The goal is to find the strain along [001] under uniaxial stress at which the phonon-limited resistivity at 300 K for LaCo2B2 (I4/mmm) comes to 21.24 μΩ cm, within 0.05 μΩ cm. I ran PBEsol calculations in the unnamed plane-wave code at several settings. Keep in mind that runs are only possible at 0, +1, +2 and +3 %, so the answer has to be one of those settings.

At 0 %, the first calculation comes out at 20.93 μΩ cm. Since the first run used an extreme setting and its value was too low, the search can only move one way from there. The next run, with +2 %, gave 21.53 μΩ cm. From the last two runs, a linear estimate gives about +1.0 %. The next run is at +1 %, the closest setting available, and it gives 21.21 μΩ cm. Good enough, as it's inside the tolerance, and the search ends there.